For GaP (zinc blende), the strain along [111] under uniaxial stress is sought at which the volume per atom amounts to 20.98 Å³, with a tolerance of 0.02 Å³. Calculations with PBE in CP2K serve to find it. The settings open to calculation are restricted to -0.75, 0, +0.75 and +1.5 %.

A value of 20.88 Å³ results from the first run, at -0.75 %. Because the current result is too low and stretching a crystal usually gives it more volume, the search proceeds to 0 %. The value found there is 20.98 Å³. Since this falls within the tolerance, the search is complete, two runs having been made.